For RbBr (rock salt), the pressure giving a minimum direct gap of 4.400 eV (within 0.020 eV) is determined by a series of PW91+SOC runs in Elk. Relaxation of the structures had been carried out beforehand with r2SCAN. No settings other than 0, 1, 2, 3 and 4 GPa were considered in the runs.

The first calculation, at 0 GPa, results in 4.144 eV. The first run was made at the extreme setting and gave a value that is too low, so only settings on one side remain. The next run, at 1 GPa, gives 4.288 eV. A linear estimate from the last two runs places the target at about 1.8 GPa, so the nearest available setting, 2 GPa, is used. It gives 4.407 eV. The target is thus met within the tolerance after three runs.